Ionisation energy of MnPS3 (single layer) as a function of biaxial strain in its plane

The question is: what biaxial strain in its plane brings the ionisation energy of MnPS3 (single layer) to 5.62 eV, to within 0.01 eV? The calculations use PBE in CP2K 2026.2. Runs can be done at -1.5, -0.75, 0, +0.75 and +1.5 %, and at no other setting.

We start at 0 %. The result is 5.55 eV.

The result is too low, and one point does not give a direction. A second run at +1.5 % gives 5.67 eV.

A linear estimate from the last two runs puts the target near +0.88 %. We use the closest available setting, +0.75 %. It gives 5.62 eV.

This result is within the tolerance, and the search ends after three runs.